### Maximum atomic spin moment of Mn4S3O3 (R32) as a function of biaxial strain in the (0001) plane

At which biaxial strain in the (0001) plane does the maximum atomic spin moment of Mn4S3O3 (R32) equal 3.862 μB, within 0.010 μB? The question is answered by PBE calculations in GPAW 26.7.0. The setting can take only the values -1.5, 0, +1.5 and +3 %, and no others are available for calculation.

The first run, at −1.5 %, gives 3.754 μB.

The value from the first run was too low, and that run already used an extreme setting. So the search can only go one way. 0 % comes next and gives 3.865 μB.

This result lies within the tolerance, and the search ended.

Interpolation between the runs places exactly 3.862 μB at about −0.04 %.